Calculations with PBEsol in VASP were used to find the biaxial strain in the (0001) plane at which GeTe (R3m) attains a minimum optical phonon frequency of 104.8 cm⁻¹, within 2.0 cm⁻¹. The settings available for the runs are limited to -3, -2, -1 and 0 %.

The first run, at 0 %, gave 73.7 cm⁻¹. With the first run placed at the end of the range and its value found to be too low, the settings on one side were excluded. The calculation at -1 % followed and gave 86.2 cm⁻¹. The change was in the correct direction but insufficient. A run at -2 %, further along, gave 96.2 cm⁻¹. A straight line through the last two runs reaches the target at about -2.9 %. The nearest available setting, -3 %, gave 105.9 cm⁻¹. As this falls within the tolerance, no further settings were examined.